This experiment searches 11 crystals of 5 elements for an effective hole mass of 0.44 mₑ, with a tolerance of 0.06 mₑ. The effective hole mass of each candidate is obtained separately with r2SCAN in GPAW 26.7.0. Structural relaxation preceded these calculations and was done with PBEsol.

Values of band gap from earlier calculations are given for all candidates in the table below.

| candidate | structure | band gap (eV) |
|---|---|---|
| Al4GaIn5As6P4 | Pm | 1.095 |
| Zn2Cu4SiGeS8 | C2 | 1.207 |
| Li3AlGaInO6 | Cm | 4.046 |
| Y2Al3GaIn2O12 | R3 | 3.912 |
| AlGa2InAs2P2 | Pm | 0.882 |
| AlGaIn2B2As6 | Cm | 0.446 |
| Al2Ga2InAs3P2 | Pm | 1.254 |
| AlGa7Sb2As5P | Pm | 0.495 |
| BaZrSnPbO6 | Pmm2 | 3.695 |
| AlGa2In2BAs6 | Cm | 0.635 |
| YTaSiGeO8 | I-4m2 | 3.986 |

Among crystals of 5 elements, earlier calculations indicate that a larger band gap usually goes with a larger effective hole mass, and the search is guided accordingly.

AlGa7Sb2As5P is calculated first, giving an effective hole mass of 0.13 mₑ. This is too low, so a crystal with a larger band gap is taken next: Al4GaIn5As6P4, with 1.095 eV. It gives 0.22 mₑ. Too low. Moving to a larger band gap, the search takes Zn2Cu4SiGeS8, whose band gap is 1.207 eV, and obtains 0.64 mₑ. No crystal was found to meet the target of 0.44 mₑ. According to the rule governing the search and the values obtained so far, the required band gap lies between 1.095 eV and 1.207 eV, and none of the untried candidates lies within that span. Closest recorded value: 0.64 mₑ, for Zn2Cu4SiGeS8.